The aim is to identify, among 14 crystals that contain niobium, a crystal whose formation energy is −0.91 eV/atom to within 0.05 eV/atom. Candidates are calculated one after another with PET-OMat-S using UPET 0.3.1.

Each candidate's mean nearest-neighbour distance has already been calculated. The values are given in the table below.

```
candidate          mean nearest-neighbour distance (Å)
Ti3Nb2N5 (Immm)                                 2.1304
NbV2Zn (Ama2)                                   2.5129
TaNbRh6 (P4/mmm)                                2.7516
NbAlNi2 (Heusler)                               2.5938
Hf3Nb2Mo3N8 (Pm)                                2.2196
NbV (CsCl type)                                 2.7466
Zr2NbNiSi4 (Pm)                                 2.4904
ZrNb2N3 (I4/mmm)                                2.2042
Nb6ZnNi (Pm-3)                                  2.6255
ZrHf2NbSi4 (Pmm2)                               2.6778
NbAs (WC type)                                  2.6436
NbCu (NiAs type)                                2.4801
TaNbW2 (F-43m)                                  2.8092
Ta5Nb3N8 (Amm2)                                 2.2142
```

Among crystals that contain niobium, a larger mean nearest-neighbour distance has mostly gone with a higher formation energy in earlier results, and the search uses this as a guide.

1. The first candidate is TaNbRh6, with a formation energy of −0.56 eV/atom.
2. The value is above the target. Next comes a crystal with a smaller mean nearest-neighbour distance: Nb6ZnNi, at 2.6255 Å. Its result is −0.03 eV/atom.
3. Nb6ZnNi moved the result away from the target, showing that the mean nearest-neighbour distance is not all that matters. To bring the result down, a crystal with a smaller mean nearest-neighbour distance is chosen, namely Hf3Nb2Mo3N8 at 2.2196 Å, and it yields −0.93 eV/atom.

With this result the target of −0.91 eV/atom is met within the tolerance, and this crystal is therefore the answer.